Among 15 crystals that contain yttrium, one with a band gap of 4.005 eV, within 0.100 eV, is to be found. Candidates are calculated one by one with PBE in VASP.

We start from known values. The mean nearest-neighbour distance of each candidate has been calculated before, and the table shows the results.

```
candidate,structure,mean nearest-neighbour distance (Å)
Y2Pt2SbP,R3m,2.730
Y2ScAlN4,Pmm2,2.103
YAlO3,C2/m,1.978
YCuTeO,P3m1,2.253
LaLu2YO6,P-3m1,2.224
LaYAl4,F-43m,2.998
Y2GeS4,I-4m2,2.715
YPt2,cubic Laves,2.875
LaYAl2O6,P4/mmm,2.026
YAl5N6,R32,1.935
Y2TaNbO8,Immm,2.033
NaYZnN2,I4mm,2.021
YRe2SiC,Cmcm,2.211
YVO4,I4_1/amd,1.826
Y2Sc3InAs6,Cm,2.789
```

We can be guided by a trend seen before in crystals that contain yttrium: those with a larger mean nearest-neighbour distance mostly have a smaller band gap.

For the first candidate, LaLu2YO6, we obtain a band gap of 3.174 eV. Too low. We therefore choose YAlO3, whose mean nearest-neighbour distance is smaller (1.978 Å), and find 3.975 eV. After two runs, YAlO3 reaches 3.975 eV, which meets the target.